### The minimum direct gap of crystals of space group I-42m that contain oxygen and the search for a target value

The question is which of 10 crystals of space group I-42m that contain oxygen reaches a minimum direct gap of 2.18 eV, to within 0.09 eV. Each candidate is calculated in turn using RPBE in GPAW 26.7.0. The calculations used crystal structures that had been relaxed beforehand with PBEsol.

Each candidate's mean atomic mass is known in advance and is given in the following table.

| candidate | mean atomic mass (u) |
|---|---|
| RbLaSn2O6 | 55.8 |
| AgIO4 | 49.8 |
| LiLaSn2O6 | 47.9 |
| NaScZr2O6 | 34.6 |
| KLaZr2O6 | 45.6 |
| CsLaSn2O6 | 60.5 |
| ScZr2AgO6 | 43.1 |
| ScZr2CuO6 | 38.7 |
| NaLaSn2O6 | 49.5 |
| LiScZr2O6 | 33.0 |

The next candidate was chosen using a trend from earlier results for crystals of space group I-42m that contain oxygen: a higher mean atomic mass mostly goes with a smaller minimum direct gap.

The first calculation, for LiLaSn2O6, gives 2.37 eV. This is too high, so a crystal with a higher mean atomic mass is next: AgIO4, whose mean atomic mass is 49.8 u. It gives 0.97 eV. A linear estimate from the last two results points to a mean atomic mass of about 48.2 u. The closest remaining candidate is NaLaSn2O6, with 49.5 u, which gives 2.18 eV. This is within the tolerance, and the search ended after three runs with this crystal.